Which of these 11 crystals of space group P3_121 reaches a band gap of 2.5 eV (within 0.2 eV)? We check one candidate after another with PBE calculations in Quantum ESPRESSO.

We start from the mean nearest-neighbour distance of the candidates, which earlier calculations have already provided.

| candidate | mean nearest-neighbour distance (Å) |
|---|---|
| VO2 | 1.78 |
| TiO2 | 1.82 |
| SiO2 | 1.63 |
| GaSbO4 | 1.87 |
| BaZnO2 | 2.13 |
| AlPO4 | 1.58 |
| CO2 | 1.40 |
| GaPO4 | 1.60 |
| HfO2 | 1.96 |
| S | 2.08 |
| GaBiO4 | 1.89 |

To choose among the candidates, we lean on earlier results for crystals of space group P3_121. In those, a larger mean nearest-neighbour distance mostly came with a smaller band gap.

First up is CO2, with a band gap of 6.1 eV. That is too high. The next candidate, TiO2, has a larger mean nearest-neighbour distance (1.82 Å) and gives 3.4 eV. A linear estimate based on the last two results lands at a mean nearest-neighbour distance of about 1.96 Å. The nearest remaining candidate, HfO2 (1.96 Å), gives 4.4 eV. The result for HfO2 moved away from the target, against the rule of thumb, so the mean nearest-neighbour distance is not all that counts here. We carry on with the search. To bring the value down, we choose a crystal with a larger mean nearest-neighbour distance, namely BaZnO2 (2.13 Å). The result is 2.3 eV. This is close enough to the target of 2.5 eV, so the search ends with this crystal after four runs.